### Crystals of space group I4/mmm screened for entropy at 298 K

We look for an entropy at 298 K of 19.4 J/(K·mol of atoms), within 0.8 J/(K·mol of atoms), among 11 crystals of space group I4/mmm. Each candidate gets its own PBEsol calculation in VASP 6.6.1. For each candidate, the mean nearest-neighbour distance is known from earlier calculations. The table shows these values.

| candidate | mean nearest-neighbour distance (Å) |
|---|---|
| YCo2B2 | 2.1574 |
| ScCo2Si2 | 2.3524 |
| BePd2 | 2.3910 |
| LuAg2 | 2.9456 |
| ScAu2 | 2.8503 |
| SrCo2Si2 | 2.4268 |
| Zr2HfC3 | 2.3138 |
| Ba2ZrO4 | 2.2518 |
| ScCu2 | 2.6422 |
| ScAg2 | 2.8776 |
| Ca2Sb | 3.1734 |

The choice is guided by earlier results. For crystals of space group I4/mmm, a larger mean nearest-neighbour distance mostly means a higher entropy at 298 K. First comes ScAu2. The calculated entropy at 298 K is 40.5 J/(K·mol of atoms). This is too high. The next candidate should have a smaller mean nearest-neighbour distance. YCo2B2, at 2.1574 Å, gives 19.4 J/(K·mol of atoms). Its result meets the target of 19.4 J/(K·mol of atoms). This crystal is the answer.